**Selection from crystals that contain phosphorus by density**

The aim was to find which of 13 crystals that contain phosphorus had a density of 5.3 g/cm³, within 0.2 g/cm³. The density was calculated for one candidate at a time with r2SCAN+D3(BJ) in VASP. Each candidate's mean atomic mass, known beforehand, is given in the table below.

| candidate | mean atomic mass (u) |
|---|---|
| Ga2PN (P3m1) | 46.11 |
| AlB5P3N3 (Amm2) | 18.00 |
| Al5InP6 (C222) | 36.30 |
| AlGePS (P3m1) | 40.66 |
| GaB5P2N4 (Amm2) | 20.15 |
| SiP (P-3m1) | 29.53 |
| Y2Bi2PCl (P3m1) | 110.37 |
| Sr2AuP (Heusler) | 100.80 |
| In4As3P (P-43m) | 89.38 |
| WMoP2I2 (Pmc2_1) | 99.26 |
| AlB2PN2 (P3m1) | 17.93 |
| AlSiPS (P3m1) | 29.53 |
| Ti2PTe2 (R-3m) | 76.38 |

The candidates were ordered using earlier results for crystals that contain phosphorus: in those, a higher mean atomic mass mostly meant a higher density.

For SiP, the first candidate, the density came out as 2.4 g/cm³.

Since the value fell short of the target, In4As3P, with its higher mean atomic mass of 89.38 u, was taken next, giving 5.4 g/cm³.

Its result matched 5.3 g/cm³ within the tolerance, which made it the crystal looked for.